Which of 8 crystals with the Heusler structure has a Young's modulus of 124.52 GPa, within 7.00 GPa? The Young's modulus is calculated with PBEsol in CP2K 2026.2, one candidate at a time. Earlier calculations give the volume per atom for every candidate, as listed below.

| candidate | volume per atom (Å³) |
|---|---|
| AlFe2W | 12.2 |
| ZrCu2Ag | 15.3 |
| AgAuPb2 | 23.9 |
| LiPd2Si | 12.8 |
| Ni2AuSn | 14.6 |
| V2FeMo | 12.7 |
| LiRu2W | 13.4 |
| TiAlNi2 | 12.4 |

For crystals with the Heusler structure, previous results suggest a simple guide: where the volume per atom is larger, the Young's modulus is mostly lower. The candidates are picked with this in mind. The first candidate is AgAuPb2, with a Young's modulus of 24.36 GPa. The value is too low. A smaller volume per atom should help, so ZrCu2Ag (15.3 Å³) is next. Its result is 113.21 GPa. Joining the last two results by a straight line, the target falls at a volume per atom of roughly 14.2 Å³. Among those left, Ni2AuSn with 14.6 Å³ is nearest, and its result is 93.16 GPa. Contrary to the rule of thumb, Ni2AuSn takes the value further from the target. Clearly the volume per atom is not the only factor, and we go on. Since the result lies below the target, we turn to a crystal with a smaller volume per atom. This is LiPd2Si, at 12.8 Å³, and it gives 123.33 GPa. The search ends with this crystal, after four runs.